# Search over share of N replaced by As for a target volume per atom of BN (zinc blende)

At which share of N replaced by As does BN (zinc blende) reach a volume per atom of 9.6 Å³, within 0.4 Å³? This is determined by calculations with MACE-MPA-0+D3(BJ) in MACE. Calculations are available only at 0, 25, 50, 75 and 100 %.

At 75 %, the first calculation yields 11.8 Å³.

The value is above the target, and the direction of change is not yet known. A second run at 50 % gives 9.5 Å³.

This value meets the target within the tolerance, and the search is finished after two runs.